Which biaxial strain in the (001) plane gives Co2NiPtSi4 (Pm) a volume per atom of 12.469 Å³, allowing 0.020 Å³? The answer comes from calculations with MACE-MPA-0, run in MACE. Runs can only be done at -3, -2, -1 and 0 %. Nothing in between is available.

The search begins at -1 %, with a result of 12.579 Å³.

The value so far is too high. Since stretching a crystal usually gives it more volume, the next run moves to -2 %, which gives 12.465 Å³. This meets the tolerance, which ends the search after two runs.